This part of the data set asks at which strain along [0001] under uniaxial stress the volume per atom of LaLuO3 (P3m1) reaches 14.820 Å³, within 0.010 Å³. The answer comes from calculations with SevenNet-l3i5 in SevenNet. The settings covered by the runs are -1, 0, +1 and +2 %. No other settings can be checked with this data.

A first run is made at 0 %. It gives 14.740 Å³. The value so far is too low. Since stretching a crystal usually gives it more volume, the next run uses +1 %, which gives 14.822 Å³. The result is within the tolerance, so the search stops here.